Which of 13 films that contain tungsten has a density of states near the Fermi level of 0.44 states/eV per atom, to within 0.01 states/eV per atom? To answer this, candidates are calculated one after another with r2SCAN, using the unnamed code. The table below records the mean nearest-neighbour distance of the candidates, taken from earlier calculations.

| candidate | crystal structure | film | mean nearest-neighbour distance (Å) |
|---|---|---|---|
| WMoSi2C4(11-20) | P3m1 | 6.2 Å | 1.8729 |
| NbWO4(010) | Cmmm | 14.1 Å | 1.9605 |
| TiW2(010) | Cmmm | 6.7 Å | 2.6918 |
| NbWCN(11-20) | P3m1 | 5.8 Å | 2.0839 |
| WGe(001) | P2_13 | 12.5 Å | 2.5116 |
| Nb3W3Se2O10(100) | – | 10 Å, Se at the surface | 2.0544 |
| WMo5(100) | P2/m | 10.8 Å | 2.5874 |
| Ta3WMo2(101) | P4/mmm | 9.1 Å | 2.6897 |
| Ta10CuRuW8(110) | – | 9 Å, Cu at the surface | 2.7045 |
| Ir3W(10-11) | P6_3/mmc | 16.1 Å | 2.6583 |
| WSiGe(100) | I4mm | 6.5 Å | 2.5752 |
| W2Mo9(111) | – | 10 Å, W at the surface | 2.5842 |
| WMoN2(110) | Pmm2 | 5.0 Å | 2.0654 |

The choice among the candidates draws on earlier results for films that contain tungsten, in which those with a larger mean nearest-neighbour distance mostly also have a higher density of states near the Fermi level.

The first candidate is Ta10CuRuW8(110), whose density of states near the Fermi level comes out as 0.73 states/eV per atom.

The last result is too high, so a crystal with a smaller mean nearest-neighbour distance was taken next: NbWCN(11-20), with a mean nearest-neighbour distance of 2.0839 Å. It gave 0.59 states/eV per atom.

Because the result is too high, a candidate with a smaller mean nearest-neighbour distance followed, namely WMoSi2C4(11-20) with 1.8729 Å. The calculated value is 0.28 states/eV per atom.

From a linear estimate through the last two points, a mean nearest-neighbour distance of about 1.9818 Å is expected to meet the target. NbWO4(010), with 1.9605 Å, lies closest, and it gave 0.43 states/eV per atom.

As this agrees with the target of 0.44 states/eV per atom, the crystal in question is the one sought, found after four runs.